To find the biaxial strain in the (100) plane at which NbP (I4_1md) has a maximum zone-centre phonon frequency without LO shift of 355.23 cm⁻¹ (within 0.60 cm⁻¹), I ran a series of PET-MAD-S 1.6 calculations in UPET. Please keep in mind that only 0, +0.5, +1 and +1.5 % can be computed. Intermediate settings are not accessible.

At +1 %, the calculation gives 353.40 cm⁻¹. Too low, but with only one run the direction is unknown. A run at 0 % gave 359.14 cm⁻¹. Linearly, the target would be reached at about +0.68 %. The nearest setting available is +0.5 %, and it yields 356.32 cm⁻¹. The target of 355.23 cm⁻¹ falls between the results obtained at the neighbouring settings +0.5 % and +1 %. Neither is within the tolerance, so no setting is found. The closest result is the one for +0.5 %, namely 356.32 cm⁻¹. A linear estimate between the two points gives about +0.69 %.